### AlGa4In3As8 (Pm): finding the biaxial strain in the (001) plane that gives a chosen volume per atom

At what biaxial strain in the (001) plane does the volume per atom of AlGa4In3As8 (Pm) reach 25.84 Å³, within 0.07 Å³? Calculations with PBE in VASP answer this question. Runs are possible at -2, -1, 0, +1 and +2 % and at no other setting.

Starting at -2 %, we obtain 25.14 Å³. The value so far is too low. It is known that stretching a crystal usually gives it more volume. The next setting is therefore 0 %, on the side this points to. It gives 25.85 Å³. The result falls within the tolerance around the target. The search is complete after two runs. Interpolation puts the setting for exactly 25.84 Å³ at about -0.03 %.